**Search over share of Si replaced by Sn for a chosen mean nearest-neighbour distance of SiO2 (rutile)**

Calculations with PBEsol in CP2K 2026.2 are used to find the share of Si replaced by Sn at which SiO2 (rutile) has a mean nearest-neighbour distance of 1.928 Å, within 0.020 Å. The workflow accepts 0, 25, 50, 75 and 100 % as settings and no others.

Starting at 100 %, the run returns 2.095 Å. With the first run at an end of the range and its value too high, only one direction is left to explore. The workflow continues with 50 %: 1.822 Å. From the last two runs, a linear estimate places the target at about 69 %. At 75 %, the nearest setting available, the result is 1.920 Å. The result matches the target 1.928 Å within the tolerance, so no further runs are needed.